For ThLaW2B8 (Amm2), the question was which biaxial strain in the (001) plane would bring the density to 9.722 g/cm³, within 0.020 g/cm³. Runs with r2SCAN in VASP were made to settle it. The available settings were -1.5, -0.75, 0, +0.75 and +1.5 %, and no calculations were made between or beyond them.

Starting at 0 %, we found 9.952 g/cm³.
The result so far was too high. Since stretching a crystal usually lowers its density, the next run used +1.5 %, which gave 9.732 g/cm³.
The result was close enough to 9.722 g/cm³, within the tolerance, and the search stopped here.